This section asks which biaxial strain in the (001) plane gives HfTaNb2N4 (Pmm2) a volume per atom of 10.976 Å³, within 0.010 Å³, and answers it with PET-OMat-S calculations in UPET. Calculations can be done at -1.5, -1, -0.5 and 0 % and at no other setting.

A first calculation at 0 % yields 11.042 Å³. It is known that stretching a crystal usually gives it more volume. With the current value too high, the search continues at -0.5 %, which yields 10.974 Å³. This agrees with 10.976 Å³ to within the tolerance, and the search is complete. To reach exactly 10.976 Å³, the setting would need to be about -0.485 %, as interpolation between runs shows.